# Al2SeS (single layer): ionisation energy as controlled by biaxial strain in its plane

The question addressed here is what biaxial strain in its plane gives Al2SeS (single layer) an ionisation energy of 5.87 eV, to within 0.01 eV. Each step is a calculation with RPBE, carried out in GPAW. Structures were taken as relaxed with PBEsol prior to the calculations reported here. The available settings are limited to 0, +1.5, +3 and +6 %.

At 0 %, the starting point, the result is 5.95 eV.

The first run used a setting at one end of the available range, and its value was too high. Only settings on one side therefore remain, and the next is +1.5 %, which gives 5.87 eV. This meets the target within the tolerance, and the search finished after two runs.